Problem: find the biaxial strain in the (001) plane for which the band gap of K2SnBr6 (P4/mnc) equals 0.95 eV within a tolerance of 0.02 eV. Calculations use PBE+D3 in CP2K. Consider only -2.4, -1.2, 0, +1.2 and +2.4 %, since runs at any other setting are not possible here.

At 0 %, the calculation yields 1.14 eV.

The first value lies above the target. A second run at −2.4 % is needed to find the direction, and it yields 1.28 eV.

A straight line through the last two runs reaches the target at about +3.3 %. The nearest available setting is +2.4 %, which gives 0.96 eV.

The result is within the tolerance of the target value, so no further run is needed. The search took three runs.